## Search among crystals of three elements for a given effective electron mass

Using PBE+D3 in SIESTA 5.4.2, candidates from 15 crystals of three elements are calculated one after another until one has an effective electron mass of 0.22 mₑ, within 0.02 mₑ.

For each candidate, the minimum direct gap from earlier calculations is as follows.

| candidate | structure | minimum direct gap (eV) |
|---|---|---|
| AlInO3 | P6_3/mmc | 2.403 |
| LiCdP | half-Heusler | 0.787 |
| La2TeS2 | I4/mmm | 1.133 |
| GaInP2 | Cm | 0.989 |
| MgZnF4 | I4_1/amd | 4.636 |
| SrSnO3 | Pnma | 1.739 |
| NaMgF3 | Pnma | 6.646 |
| Ag2BrF | P4/nmm | 1.774 |
| Li4AsH | I4_1/a | 1.317 |
| CsKF2 | P4/mmm | 5.194 |
| BaIF | P4/nmm | 4.213 |
| HgPbSe2 | P3m1 | 0.968 |
| Al7InP8 | R3m | 1.966 |
| Cd5Pb3Te8 | Cm | 1.062 |
| BiSBr | Pnma | 1.881 |

Among crystals of three elements, a larger minimum direct gap has mostly gone with a larger effective electron mass in earlier results, and the choice follows this. The first candidate is BaIF. Its effective electron mass comes out at 0.48 mₑ. The result exceeds the target, so the search moves to a smaller minimum direct gap: HgPbSe2 (0.968 eV) yields 0.17 mₑ. A linear estimate gives a minimum direct gap of about 1.491 eV. The closest remaining candidate is Li4AsH, at 1.317 eV, with 0.30 mₑ. That is too high, so a crystal with a smaller minimum direct gap is next: Cd5Pb3Te8, at 1.062 eV. It gives 0.21 mₑ. The match to 0.22 mₑ identifies this crystal as the one sought. Four runs were made in all.